The question addressed is which biaxial strain in the (010) plane brings the density of LaSc3O6 (Imm2) to 4.90 g/cm³, within 0.01 g/cm³. Answers are obtained from r2SCAN calculations carried out in VASP 6.6.1. Within this study, a crystal can be evaluated at -1, -0.5, 0, +0.5 and +1 % only.

The first run, at -1 %, gives 4.93 g/cm³. The result up to this point is too high. Given that stretching a crystal usually lowers its density, the setting -0.5 % is examined next. It gives 4.90 g/cm³. The target of 4.90 g/cm³ is thereby met within the tolerance, and the search stops here.